On the choice of biaxial strain in the (0001) plane for a specified volume per atom in LaY4N5 (R-3m)

This section determines, by calculation with PBE in the unnamed code, the biaxial strain in the (0001) plane that gives LaY4N5 (R-3m) a volume per atom of 15.285 Å³ to within 0.030 Å³. At settings other than -1, 0, +1 and +2 %, no runs could be done.

The search begins at 0 %, where the result is 15.498 Å³. The current result is too high, and stretching a crystal usually gives it more volume. This fixes the side on which the next setting is chosen. At -1 % the calculation gives 15.268 Å³. With this value the tolerance is met, and the search is complete. Interpolating between the calculated points, exactly 15.285 Å³ would be reached at about -0.93 %.